There are 14 candidates, all crystals that contain gallium. The goal is a formation energy of −1.0848 eV/atom, with a tolerance of 0.0500 eV/atom. Calculations use LDA in CP2K 2026.2, one crystal at a time.

The table lists the mean nearest-neighbour distance for each candidate. The values come from earlier calculations.

| candidate | structure | mean nearest-neighbour distance (Å) |
|---|---|---|
| AlGa3SbAs3 | Pmm2 | 2.469 |
| Al2GaIn2N5 | R3m | 1.936 |
| Ga2TeSe | P6_3mc | 2.480 |
| GaIn4BAs6 | Cm | 2.408 |
| AlGa5As6 | Pm | 2.433 |
| GaAlSb2 | R-3m | 2.824 |
| Sc2GaAsN4 | Pm | 1.929 |
| Sc2GaInN4 | Fmmm | 2.176 |
| ZnGa2Se4 | I-4 | 2.412 |
| GaIn2As3 | Imm2 | 2.498 |
| GaInCu2O4 | R-3m | 1.889 |
| AlGa2InSe6 | R3 | 2.529 |
| Al3Ga5As5N3 | P3m1 | 2.148 |
| VGaSi2O8 | I-4m2 | 1.663 |

The choice is guided by earlier results for crystals that contain gallium. There, a larger mean nearest-neighbour distance usually means a higher formation energy.

AlGa3SbAs3 is calculated first. It gives −0.2850 eV/atom.

The value lies above the target. A candidate with a smaller mean nearest-neighbour distance is needed. Al3Ga5As5N3, at 2.148 Å, gives −0.3491 eV/atom.

Too high. GaInCu2O4, with a smaller mean nearest-neighbour distance of 1.889 Å, comes next. It yields −1.3607 eV/atom.

Fitting a straight line to the last two points gives a mean nearest-neighbour distance of about 1.960 Å. Al2GaIn2N5, at 1.936 Å, is the nearest match left. It yields −0.8456 eV/atom.

The result exceeds the target. So the search moves to a smaller mean nearest-neighbour distance, picking Sc2GaAsN4 (1.929 Å). The result is −1.1074 eV/atom.

This crystal fits the requirement. No further candidates are needed.